### Selecting from crystals that contain indium by band gap

The task: find, among 11 crystals that contain indium, a crystal whose band gap equals 6.140 eV to within 0.100 eV. G0W0@PBE calculations in VASP handle one candidate at a time. All structures were relaxed with r2SCAN before these calculations.

We start from the known mean atomic mass of all candidates:

\begin{tabular}{lr}
\hline
candidate & mean atomic mass (u) \\
\hline
InTlSe2 (I4/mcm) & 119 \\
Al3InO6 (R-3) & 29 \\
AlGa2InSb4 (Pmm2) & 96 \\
Al3In3AsP5 (Cm) & 55 \\
GaInCu2O4 (P-3m1) & 47 \\
GaIn5P6 (P3m1) & 69 \\
InI (Cmcm) & 121 \\
AlGaIn2P4 (R3m) & 56 \\
Sc2GaInO6 (R3) & 37 \\
ScAl2InN4 (P2/m) & 34 \\
ScInN2 (Pmn2\_1) & 47 \\
\hline
\end{tabular}

For crystals that contain indium, earlier results link a higher mean atomic mass mostly to a smaller band gap. We pick candidates with this in mind.

1. We start with ScInN2, which gives 2.285 eV.
2. We need a lower mean atomic mass and take Al3InO6, with 29 u. It returns 6.091 eV.

The result satisfies the target 6.140 eV, so the search ends here. It takes two runs.